Among 8 crystals with the antifluorite structure, which one has an elastic constant C12 of 17 GPa, within 3 GPa? We calculate the elastic constant C12 one candidate at a time with SevenNet-l3i5 in SevenNet.

To start with, this is the formation energy of each candidate from earlier calculations:

| candidate | formation energy (eV/atom) |
|---|---|
| V2Ni | 0.46 |
| Sr2Si | -0.33 |
| Al2Mo | 0.55 |
| Ca2Si | -0.43 |
| Mg2Si | -0.10 |
| Ti2Ni | -0.07 |
| Cu2Te | 0.09 |
| Ba2Si | -0.30 |

Earlier results for crystals with the antifluorite structure show that a higher formation energy mostly goes with a higher elastic constant C12, and we use that to pick the next candidate.

First up is Ti2Ni, which gives 65 GPa.

The result is too high, so a crystal with a lower formation energy comes next: Ca2Si, with a formation energy of -0.43 eV/atom. It gives 18 GPa.

This is the one we wanted, and the search ends after two runs.